At which share of Ga replaced by In does the lattice parameter c of AlGa3P4 (Amm2) come to 11.1572 Å, within 0.0500 Å? We answer this with PBE calculations in the unnamed plane-wave code. Only the settings 0, 33.3, 66.7 and 100 % are available for runs.

The first result, at 33.3 %, is 11.2432 Å.
This is too high, and one run does not show which way to go, so a second run follows at 100 %. It gives 11.6876 Å.
Wrong direction. We switch to the other side, 0 %, and get 11.0088 Å.
The search ends without a match. Between the neighbouring settings 0 % and 33.3 % the result crosses 11.1572 Å, but neither falls within tolerance. 33.3 % comes closest, with 11.2432 Å, and a straight line between the two gives about 21 %.